The aim here is to find the strain along [001] under uniaxial stress at which BaNi2As2 (I4/mmm) attains a volume per atom of 19.386 Å³, to within 0.010 Å³. The answer comes from calculations with PBEsol, run in VASP 6.6.1. Within this study, a crystal can be computed at -1.5, 0, +1.5 and +3 % only.

An initial run is made at 0 %, and it gives 19.469 Å³. It is well established that stretching a crystal usually gives it more volume. As the current result was too high, the setting -1.5 % was the sensible next choice, and it returned 19.390 Å³. That is close enough to the target of 19.386 Å³, so the search stops after two runs.